The aim was to find, among 16 crystals that contain tin, a crystal with a band gap of 2.438 eV within 0.200 eV. Calculations used HSE03 in VASP 6.6.1, one candidate after another. The structures used here had been relaxed with PBE.

The mean atomic mass of each candidate is known and given in the table.

```
candidate           mean atomic mass (u)
SiGe2Sn3O12 (P2)                      40
SrSn2PbO6 (P4/mmm)                    63
GeSnO4 (P2)                           43
SiGeSn2O8 (C2/m)                      39
Zr2HfSnO8 (P-4m2)                     51
ZnSnAsP (Cc)                          72
TiSn3O8 (R-3)                         44
CdSiGeSnO7 (P1)                       40
Ba2Sn (Pnma)                         131
Si3SnO8 (C2)                          28
Pd3Sn (Cu3Au type)                   109
Si3Sn (P-3m1)                         51
Zn3Sn2PbP6 (P-4m2)                    69
GeSnTe4 (Cmmm)                       117
BaSnO2 (P4mm)                         72
Ge3Sn3N8 (R-3m)                       49
```

Among crystals that contain tin, a higher mean atomic mass mostly goes with a smaller band gap, according to earlier results. This trend guided the search.

The first candidate is Pd3Sn. Its band gap is 0.000 eV.

The value is too low. The next candidate, SrSn2PbO6, has a lower mean atomic mass of 63 u and gives 2.407 eV.

This is the crystal that was sought.